The aim is to find which of 11 crystals that contain mercury has a transverse speed of sound of 1.707 km/s, to within 0.060 km/s. The transverse speed of sound is calculated for one candidate at a time with PET-OMat-S in UPET. Earlier calculations give the following values of mean nearest-neighbour distance for the candidates.

| candidate | mean nearest-neighbour distance (Å) |
|---|---|
| FeHgSb2 (P-3m1) | 2.6918 |
| Cr12CdHgGe2 (Fm-3) | 2.2196 |
| Be3HgSeS3 (P3m1) | 2.1895 |
| Cd3Hg3Te5Se (P3m1) | 2.8317 |
| Cu4Hg2GeSnS8 (Amm2) | 2.3524 |
| MgZn2Hg3Te6 (P3m1) | 2.7816 |
| K3Zn2HgSb3 (R32) | 3.0262 |
| MgCdHgSe3 (P3m1) | 2.6492 |
| Hg2Re2O7 (Fd-3m) | 2.0398 |
| Hg3Te2S (P3m1) | 2.7380 |
| CuAgHgGeS4 (Ama2) | 2.3405 |

For crystals that contain mercury, previous results indicate that the transverse speed of sound is mostly lower where the mean nearest-neighbour distance is larger, and the search makes use of this.

1. Hg2Re2O7 is taken first, and its transverse speed of sound is 2.862 km/s.
2. With the value above the target, a candidate with a larger mean nearest-neighbour distance is needed, and MgCdHgSe3 (2.6492 Å) gives 1.652 km/s.

This is the crystal that was sought, and the search ends here.